The aim is to find the pressure at which Ba2AgIO6 (Fm-3m) has a density of 6.5 g/cm³ to within 0.1 g/cm³, using PBE+D3(BJ) in SIESTA. The settings open to us are limited to 0, 3, 6, 9 and 12 GPa.

Starting at 3 GPa, we obtain 6.7 g/cm³.

So far the result is too high, and pressure raises the density. That points to 0 GPa, which gives 6.5 g/cm³. That meets the tolerance, and the search finishes after two runs.